## Tuning the minimum direct gap of MgSe (rock salt) by shear strain ε_xy

To find the shear strain ε_xy giving MgSe (rock salt) a minimum direct gap of 2.50 eV (tolerance 0.01 eV), a series of LDA calculations was run in the unnamed code. Permitted settings for the runs: 0, +0.29, +0.57, +0.86, +1.14, +1.43, +1.71 and +2 %.

The first run, at 0 %, gives 2.60 eV.

Run 1 was made at an extreme setting. Its result exceeds the target, which leaves the settings on one side as the only candidates. +0.86 % follows and yields 2.51 eV. At +0.86 %, the value of 2.51 eV meets the target. No further runs are needed.